Setting the minimum direct gap of Pb2TeSe (R-3m) by variation of pressure

The question addressed was at what pressure the minimum direct gap of Pb2TeSe (R-3m) would be 1.34 eV, with a tolerance of 0.01 eV. It was answered by a series of PBE0@PBE calculations in GPAW 26.7.0. The crystal structures had been relaxed beforehand with PBEsol. The calculations were restricted to 0, 0.5, 1 and 2 GPa, and no other settings were available.

At 1 GPa, the initial calculation yielded 1.27 eV. Being too low, the result called for a second run, since one run alone did not indicate the direction. At 0.5 GPa, the value was 1.30 eV. From a linear estimate based on the last two runs, the target was expected at about -0.17 GPa. The next run, at 0 GPa, gave 1.34 eV. This value satisfied the tolerance set for the target, and the search finished after three runs in total.